The 12 sheets that contain selenium are searched for an electron affinity of 4.3 eV, within 0.1 eV, by calculating one candidate at a time with HSE06@PBE in GPAW. The crystal structures were relaxed beforehand with PBE+D3(BJ).

For each candidate, the band gap from earlier calculations is as follows.

```
candidate                        form  band gap (eV)
ZnSe                         4 layers          2.652
W2TeSe3                      2 layers          1.482
ZrSnSe3S                 single layer          1.596
In2Sb2Te3Se3             single layer          0.929
Ga3Se2S                  single layer          2.984
Re3Te2Se2Br              single layer          1.288
Bi4Se3S3                 single layer          1.470
Zr3HfSe8                     3 layers          1.054
Ga3In3Te2Se4             single layer          2.181
WMo2Se4S2                single layer          2.183
InSe          turned 180°, Se over In          1.653
Bi2TeSe2         parallel, Se over Se          1.442
```

For sheets that contain selenium, earlier results link a larger band gap mostly to a smaller electron affinity. The search uses this to choose candidates.

1. First candidate: Re3Te2Se2Br, giving 4.8 eV.
2. Since the value is too high, the search moves to a larger band gap: ZrSnSe3S (1.596 eV), giving 4.9 eV.
3. Contrary to the rule of thumb, the value for ZrSnSe3S departs from the target. Other factors than band gap matter, and the search goes on. To bring the value down, Ga3In3Te2Se4 with a larger band gap (2.181 eV) is calculated next: 3.8 eV.
4. To bring the value up, InSe with a smaller band gap (1.653 eV) is calculated next: 4.4 eV.

The result is within the tolerance, and this crystal is the one sought.